# Which share of Se replaced by S gives MgSe (NiAs type) the lattice parameter c I want

Goal: a lattice parameter c of 6.17 Å for MgSe (NiAs type), within 0.01 Å, by adjusting the share of Se replaced by S. Calculations: PBEsol, VASP 6.6.1. Runs are possible at 0, 16.7, 66.7, 83.3 and 100 % and at no other settings.

Starting at 16.7 %, I get 6.35 Å. Since the result is too high and I could not yet tell which way to move, I tried 0 %: 6.39 Å. Moving that way made it worse, so I went to the other side, to 66.7 %, and got 6.21 Å. From a linear estimate over the last two runs, the target should be near 82 %. The nearest setting I can use is 83.3 %: 6.17 Å. This lies within the tolerance, which ends the search after four runs.